Which of the crystals that contain gallium meets a target bulk modulus?

Which of 10 crystals that contain gallium has a bulk modulus of 219.44 GPa, within 6.00 GPa? To answer this, the bulk modulus is calculated candidate by candidate at the PBE level using Quantum ESPRESSO 7.5.

Earlier calculations provide the formation energy for every candidate, as summarised in the following table.

| candidate | formation energy (eV/atom) |
|---|---|
| AlGaO3 (R32) | -2.3700 |
| GaBP2 (P-4m2) | -0.1974 |
| Li2AlGaO4 (C2/m) | -2.3143 |
| GaAl3N4 (P-43m) | -1.1362 |
| GaIn2P3 (Cmc2_1) | -0.2917 |
| GaInAs2 (P3m1) | -0.2546 |
| GaInAs2 (P-4m2) | -0.2757 |
| Sc3GaN4 (Pm-3m) | -1.3877 |
| Al2GaInSb2As2 (Fmm2) | -0.2389 |
| GaP (rock salt) | -0.0209 |

For crystals that contain gallium, earlier data suggest that the bulk modulus is mostly lower where the formation energy is higher, which is used to direct the search.

The initial calculation, for GaAl3N4, returns a bulk modulus of 190.46 GPa.

The result is below the target, so Sc3GaN4, with a lower formation energy of -1.3877 eV/atom, is calculated next and gives 193.56 GPa.

As this falls short of the target, a crystal with a lower formation energy is chosen next: Li2AlGaO4, with -2.3143 eV/atom, which gives 132.18 GPa.

Li2AlGaO4 does not follow the expected trend, as its result lies further from the target. Evidently the formation energy is not decisive on its own, and further candidates are calculated. Since the result lies below the target, the next candidate should have a lower formation energy. The choice is AlGaO3 (-2.3700 eV/atom), giving 215.67 GPa.

As this matches the target within the tolerance, the crystal sought has been found and the search terminates.